## A search among crystals that contain cadmium for a crystal with a given minimum direct gap

Among 12 crystals that contain cadmium, we seek one whose minimum direct gap equals 1.6 eV within 0.1 eV. The minimum direct gap is computed with LDA in GPAW 26.7.0, for a single candidate per run.

Earlier calculations already give the mean nearest-neighbour distance for every candidate. These values are collected in the following table.

```
candidate    structure  mean nearest-neighbour distance (Å)
MgCdSe2           R-3m                                 2.73
CdCO3             R-3c                                 1.48
Ga2CdS4         spinel                                 2.45
CdAs2O6          P-31m                                 1.89
ZnCdSeS            R3m                                 2.37
Mg2CdO3          P-3m1                                 2.13
CdS        zinc blende                                 2.49
Zn3CdSeS3         P3m1                                 2.34
MgCdSn2P4          I-4                                 2.50
Cd5HgTe6          P3m1                                 2.77
Mg3CdO4          Pm-3m                                 2.17
MgCdTe2          I-42d                                 2.76
```

For crystals that contain cadmium, earlier results indicate that the minimum direct gap is mostly smaller when the mean nearest-neighbour distance is larger. The next candidate is chosen with this in mind.

The first calculation, for CdCO3, gives 3.9 eV.

Since we are above the target, we move to a larger mean nearest-neighbour distance. Mg3CdO4, at 2.17 Å, gives 3.4 eV.

That is too high, so a crystal with a larger mean nearest-neighbour distance is next: MgCdTe2, with a mean nearest-neighbour distance of 2.76 Å. It gives 1.5 eV.

This crystal is therefore the one we were looking for, and the search ends after three runs.